### Screening point defects in crystals that contain oxygen for a given substitution energy

Using the unnamed code with HSE06, we calculate the substitution energy of 11 point defects in crystals that contain oxygen one by one until one comes to -1.67 eV, within 0.40 eV. Below is the change in volume per atom of each candidate, as obtained in earlier calculations.

```
candidate  crystal structure                      defect  change in volume (%)
Ag3SO4F                P-43m  Na-doped, cell of 36 atoms                -0.723
AlAgO2                Pna2_1  Zn-doped, cell of 32 atoms                 0.632
Ca3InO                 Pm-3m  Cd-doped, cell of 35 atoms                -0.315
RuO2                P4_2/mnm  Ge-doped, cell of 24 atoms                -0.950
BaY2O4                spinel  Ca-doped, cell of 56 atoms                -1.272
Ca2Ta2O7               Fd-3m   P-doped, cell of 44 atoms                 3.139
ZrSiO4              I4_1/amd   C-doped, cell of 36 atoms                 1.318
SrTiO3                I4/mcm   Y-doped, cell of 40 atoms                -0.784
BaAl2O4               P6_322   S-doped, cell of 42 atoms                 4.523
HfNb3O6                  R-3  Br-doped, cell of 40 atoms                 2.159
MgCu2O3                 Pmmn   N-doped, cell of 48 atoms                 0.298
```

In earlier results for point defects in crystals that contain oxygen, the change in volume per atom and the substitution energy mostly rose together, with a larger change in volume per atom matching a higher substitution energy. This informs which candidate comes next.

The first candidate is Br-doped HfNb3O6, and its substitution energy comes out as 5.05 eV. This is too high, so the next candidate has a smaller change in volume per atom: Ge-doped RuO2, with -0.950 %. It gives -1.55 eV. That meets the target of -1.67 eV within the tolerance. The search ends here, after two runs.